The target is a mean nearest-neighbour distance of 2.7781 Å for GdTiGe (I4/mmm), with a tolerance of 0.0020 Å. We vary the biaxial strain in the (001) plane and compute each setting with PBEsol in VASP. We restrict the calculations to the settings -3, -2, -1 and 0 %, since the setup admits no others.

Starting at 0 %, we find 2.8047 Å. The current value is too high. Since stretching a crystal usually moves its atoms apart, the search moves to -1 %, which gives 2.7912 Å. Drawing a straight line through the last two results, we expect the target at about -2.0 %. The run at -2 %, the nearest setting, yields 2.7784 Å. This is close enough to the target of 2.7781 Å, and the protocol ends after three runs.